The aim is to find the strain along [010] under uniaxial stress that brings the mean nearest-neighbour distance of ZrTiPb2O6 (Amm2) to 2.0403 Å, to within 0.0007 Å. Each run is a calculation with PET-OMat-S in UPET. Calculations are available only at -2, -1, 0, +1 and +2 %.

At +1 %, the first calculation gives 2.0446 Å. The value found up to this point is too high. Stretching a crystal usually moves its atoms apart, so the search moves to -1 %, where the result is 2.0371 Å. By a linear estimate from the last two runs, the target lies at about -0.1 %. The closest setting that can be used is 0 %, and it gives 2.0405 Å. The target is reached within the tolerance, and the search finishes here.